This section asks one question. What biaxial strain in the (001) plane gives ZrO2 (P4_2/nmc) an electronic permittivity of 5.50, within 0.01? Runs with PBE in Quantum ESPRESSO settle it. Only the settings 0, +1.2, +2.4 and +3.6 % are available for runs.

A first run at 0 % gives 5.47.

The search started from an extreme setting. That run gave a value that was too low. All remaining settings therefore lie on one side. The next choice was +1.2 %, which gave 5.50. This is close enough to the target of 5.50. The search stops here.